The biaxial strain in the (001) plane at which the mean nearest-neighbour distance of TaVP2 (C2) equals 2.4151 Å within 0.0003 Å is sought. Calculations are carried out with PBEsol in GPAW. Runs are possible at the following settings only: -1, -0.5, 0, +0.5 and +1 %.

The search is started at -0.5 %, where 2.4075 Å is found.

So far the result is too low. It is known that stretching a crystal usually moves its atoms apart. The search is therefore moved to +0.5 %, and 2.4153 Å is obtained. This is within the tolerance around the target of 2.4151 Å, and the search is ended after two runs.